## Finding a crystal with a chosen mean nearest-neighbour distance among crystals that contain thallium

The target is a mean nearest-neighbour distance of 2.455 Å, within 0.050 Å. The candidates are 8 crystals that contain thallium. One candidate at a time is calculated with PBE in VASP. For each candidate, the mean atomic mass is known in advance:

```
candidate	mean atomic mass (u)
InTlBi2 (P4/mmm)	184
Cs2TlBiF6 (Fm-3m)	79
TlPbI3 (Cmcm)	158
La2AlTlO6 (P4/mmm)	61
MnTlF3 (cubic perovskite)	63
GdTl3 (Cu3Au type)	193
Zn3AlGa2Tl3O12 (Cm)	56
CsTlI2 (P-3m1)	148
```

Earlier results for crystals that contain thallium show a trend. Those with a higher mean atomic mass mostly have a larger mean nearest-neighbour distance. This guides the choice of candidate. The calculation for TlPbI3 comes first. Its mean nearest-neighbour distance is 3.309 Å. The value is too high. The search moves to a lower mean atomic mass. For Cs2TlBiF6, with 79 u, the result is 2.571 Å. The linear estimate from the last two results is a mean atomic mass of roughly 67 u. MnTlF3, with 63 u, is the closest of those left, and its result is 2.329 Å. The search ends without a match. The results so far and the rule that guided the search place the wanted mean atomic mass between 63 u and 79 u. No untried candidate has a mean atomic mass in that range. The closest result was that of Cs2TlBiF6, at 2.571 Å.